Problem: at which biaxial strain in the (010) plane does the density of MgGeO3 (Cmcm) reach 5.15 g/cm³, within 0.02 g/cm³? We answer this with calculations using PBEsol in the unnamed code. Runs are possible only at the settings -2, -1, 0, +1 and +2 %.

Start with a run at 0 %. This gives 5.25 g/cm³. The value so far is too high. We know that stretching a crystal usually lowers its density. This tells us which side to search. The next setting is +1 %, and it gives 5.16 g/cm³. The tolerance is met. The search took two runs.